I looked for one of 10 crystals that contain manganese with a volume per atom of 17.8 Å³ within 0.4 Å³, calculating the candidates one by one with PBE in VASP.

The mean atomic mass of every candidate is already known and is listed below.

| candidate | structure | mean atomic mass (u) |
|---|---|---|
| MnHgTe2 | R3m | 127.7 |
| MnCuHg2 | P4/mmm | 129.9 |
| Li2V3MnO8 | R3m | 25.0 |
| MnCoNi6 | C2/m | 58.3 |
| Mn2B2C | Cmcm | 28.7 |
| MnW | Cmmm | 119.4 |
| MnFeNi4Pd2 | P-4m2 | 69.8 |
| MnHg3 | P4/mmm | 164.2 |
| VMn3As3 | C2/m | 62.9 |
| Mn9Zn7Sb8 | Fm-3m | 80.3 |

Earlier results for crystals that contain manganese show that those with a higher mean atomic mass mostly have a larger volume per atom, and I used that to guide the choice. For Li2V3MnO8, the first candidate, the volume per atom came out as 10.3 Å³. That is too low, so the next candidate had a higher mean atomic mass: MnFeNi4Pd2, at 69.8 u. It gave 12.5 Å³. Too low, so I moved to a crystal with a higher mean atomic mass, namely Mn9Zn7Sb8 (80.3 u), which gave 17.8 Å³. This crystal fits the target, so no further candidates needed checking.